Which biaxial strain in the (110) plane gives BaCu2O2 (I4_1/amd) a strain normal to the plane of 2.25 % within 0.40 %? Calculations with r2SCAN in VASP 6.6.1 answer this. No settings other than -3, -1.5, +1.5 and +3 % can be run.

Starting from -3 % gives 4.57 %. The search moves to +1.5 %, because the value is too high and a crystal that is stretched in a plane usually gets thinner across it. The result there is -2.02 %. By a linear estimate, the target lies at about -1.4 %. The next run uses -1.5 %, the nearest available, and gives 2.14 %. The tolerance is met, and the search concludes.